Here we search for the biaxial strain in the (110) plane at which the volume per atom of RuSi (CsCl type) equals 12.83 Å³ to within 0.03 Å³, using PET-MAD-S 1.6 in UPET. The workflow supports runs at -1.5, 0, +1.5 and +3 % and at no other settings.

To begin with, we calculate at 0 % and get 12.37 Å³.

The value so far is too low. Since stretching a crystal usually gives it more volume, the next setting to try is +1.5 %, which gave 12.61 Å³.

Following a straight line through the last two runs, the target falls at about +2.9 %. So the next run is at +3 %, the nearest available setting, giving 12.84 Å³.

That is within the tolerance, so the search stops here.